Selecting from crystals of two elements by elastic constant C44

Exercise: which of 9 crystals of two elements has an elastic constant C44 of 32.12 GPa, within 3.00 GPa? The elastic constant C44 is calculated one candidate at a time with SevenNet-0 in SevenNet 0.13.0. From earlier calculations, the candidates have the following volume per atom:

| candidate | structure | volume per atom (Å³) |
|---|---|---|
| Mn5Al2 | R-3m | 11.873 |
| BeSe | wurtzite | 17.502 |
| TiC | zinc blende | 13.383 |
| NiPt | P4/mmm | 13.385 |
| ScN | rock salt | 11.485 |
| Fe3Pt | Cu3Au type | 13.077 |
| ZnAg | CsCl type | 16.290 |
| Mg3Sb2 | P-3m1 | 26.679 |
| TiO2 | P4_2/mnm | 10.702 |

The choice is guided by a trend seen in earlier results for crystals of two elements: a larger volume per atom mostly comes with a lower elastic constant C44.

1. We begin with NiPt and obtain 98.21 GPa.
2. The value exceeds the target, so the choice moves to a larger volume per atom. BeSe (17.502 Å³) gives 33.56 GPa.

The result meets the target of 32.12 GPa, so this is the crystal that was looked for.